Here the strain along [100] under uniaxial stress is varied until the mean nearest-neighbour distance of TaCoIrRu (Pmmm) lies within 0.0006 Å of 2.6741 Å. Every run uses PBEsol and the program CP2K. The settings at which a run can be made are -1.6, -0.8, 0, +0.8 and +1.6 %, and none besides.

Starting at +0.8 %, the result is 2.6724 Å. It is known that stretching a crystal usually moves its atoms apart. With the present result too low, that points us towards +1.6 %, and the calculation there gives 2.6739 Å. This lies within the tolerance, so we are finished after two runs.